### How to set the biaxial strain in the (001) plane so that ScAlO3 (C2/m) reaches a chosen volume per atom

At what biaxial strain in the (001) plane does ScAlO3 (C2/m) reach a volume per atom of 11.222 Å³, to within 0.030 Å³? Calculations with PBEsol in VASP 6.6.1 can settle this. The settings available are -1.6, -0.8, 0, +0.8 and +1.6 %. No other values can be run.

I started at −0.8 %, which gives 11.094 Å³.

The value so far is too low. Since stretching a crystal usually gives it more volume, the next setting to try is 0 %, and that gives 11.217 Å³.

That meets the target within the tolerance, and the search ends here.